Which of these 10 crystals of space group Cm has a Debye temperature of 292 K, within 7 K? The Debye temperature is calculated with SevenNet-l3i5 in SevenNet 0.13.0, one candidate at a time. The mean nearest-neighbour distance of each candidate comes from earlier calculations and is collected in the following table.

\begin{tabular}{lr}
\hline
candidate & mean nearest-neighbour distance (Å) \\
\hline
Cd3HgTe2S2 & 2.66 \\
ZnCd4HgTe3Se3 & 2.70 \\
Cd2Cu2SeS3 & 2.37 \\
ZrHfPb2O6 & 2.13 \\
MgZnHg3Te5 & 2.78 \\
AlGa5SbN5 & 1.99 \\
AlGa4SbAs2P2 & 2.44 \\
AlIn5P6 & 2.50 \\
Ca2Ir2SO5 & 2.14 \\
Na4SiGeS4O2 & 2.15 \\
\hline
\end{tabular}

In earlier results for crystals of space group Cm, the ones with a larger mean nearest-neighbour distance mostly had a lower Debye temperature. This serves as a guide for the search. The search starts with Cd3HgTe2S2, which gives 155 K. Too low. Moving to a smaller mean nearest-neighbour distance, the next choice is Na4SiGeS4O2 (2.15 Å), which yields 292 K. That is close enough to 292 K, which makes this the crystal the search was after.